BaCaTi2O6 (P4/mmm): band gap against shear strain between [110] and [001]

The goal is a band gap of 1.786 eV for BaCaTi2O6 (P4/mmm), within 0.007 eV. The setting varied is the shear strain between [110] and [001]. Calculations use PBEsol in Quantum ESPRESSO 7.5. The available settings are limited to 0, +2.25, +4.5 and +6.75 %.

The starting setting is 0 %. The calculated value there is 1.824 eV.

An extreme setting was used first. Its result is too high. This leaves the settings on one side only. The workflow selects +2.25 % from them and obtains 1.785 eV.

The result is close enough to the target. The search finishes after two runs.

Interpolation gives about +2.19 % as the setting for exactly 1.786 eV.